Among 13 crystals of space group P4/mmm, we search for one whose elastic constant C44 is 128.8 GPa within 5.0 GPa. The candidates are calculated one by one with PET-OMat-S, using UPET 0.3.1.

Earlier calculations provide the mean nearest-neighbour distance of every candidate, as summarized in the following table.

```
candidate	mean nearest-neighbour distance (Å)
Ag2PtIr	2.74
Sc3AlCu2	2.82
Ru2WMo	2.75
K2InAuI6	3.14
Rh6SiGe	2.67
Fe9CoPt2	2.52
Zr2NiPt	2.82
TiNb2Mo3	2.78
Al2CuAg	2.76
Cr2CoPd	2.51
HgRu2Si	2.61
Sr2FeOsO6	2.13
AlCu2Mo	2.57
```

In crystals of space group P4/mmm, as earlier results show, the elastic constant C44 mostly decreases as the mean nearest-neighbour distance becomes larger. This served as our guide in the search.

We start with K2InAuI6, which gives 3.6 GPa. To bring the value up, we take AlCu2Mo, which has a smaller mean nearest-neighbour distance (2.57 Å). This gives 132.1 GPa. This crystal therefore meets the requirement, which completes the search after two runs.